Target: a mean nearest-neighbour distance of 2.192 Å, give or take 0.030 Å. Candidates: 9 crystals of space group Pa-3. Method: MACE-MPA-0 in MACE, one crystal per run.

Each candidate with its mean atomic mass, which we already have:

| candidate | mean atomic mass (u) |
|---|---|
| GaSb2 | 104 |
| RuSe2 | 86 |
| MnTe2 | 103 |
| AuSb2 | 147 |
| AlSb | 74 |
| RuS2 | 55 |
| PdS2 | 57 |
| RuO2 | 44 |
| SnSe2O6 | 41 |

Earlier results for crystals of space group Pa-3 show that those with a higher mean atomic mass mostly have a larger mean nearest-neighbour distance. That guides the choice here.

We start with RuO2, which gives 2.019 Å. The value falls short. A higher mean atomic mass should help, so PdS2, at 57 u. It gives 2.193 Å. That fits, so the search stops with this crystal after two runs.